Which strain along [1-100] under uniaxial stress gives MoN2 (P6_3/mmc) a band gap of 1.106 eV within 0.007 eV? Calculations with r2SCAN in VASP answer this. The accessible settings are limited to 0, +0.8, +1.6 and +2.4 %.

At 0 %, the first calculation yields 1.239 eV. Since the first run, at the extreme setting, came out too high, the search can only move in one direction. +1.6 % comes next and gives 1.148 eV. A straight line through the last two results puts the target near +2.34 %. We run the nearest available setting, +2.4 %, and get 1.107 eV. With the result this close to 1.106 eV, within the tolerance, no further runs are needed. The search took three runs.

All runs described above are listed below in the order they were made.

<table>
<tr><th>strain (%)</th><th>band gap (eV)</th></tr>
<tr><td>0</td><td>1.239</td></tr>
<tr><td>1.6</td><td>1.148</td></tr>
<tr><td>2.4</td><td>1.107</td></tr>
</table>